Which biaxial strain in the (001) plane brings In3Ru (P4_2/mnm) to the desired density

For In3Ru (P4_2/mnm), the aim was to find the biaxial strain in the (001) plane at which the density reaches 8.291 g/cm³, to within 0.010 g/cm³. The calculations were made with PBEsol in GPAW 26.7.0. Please keep in mind that the runs are restricted to 0, +1.2, +2.4 and +3.6 %.

The calculation at 0 %, the first of the series, gave 8.440 g/cm³. With the result too high, I relied on the fact that stretching a crystal usually lowers its density. That points towards +2.4 %, which gave 8.286 g/cm³. With 8.286 g/cm³ at +2.4 %, the target of 8.291 g/cm³ is met, after two runs. Between the runs, exactly 8.291 g/cm³ would lie at about +2.32 %, by interpolation.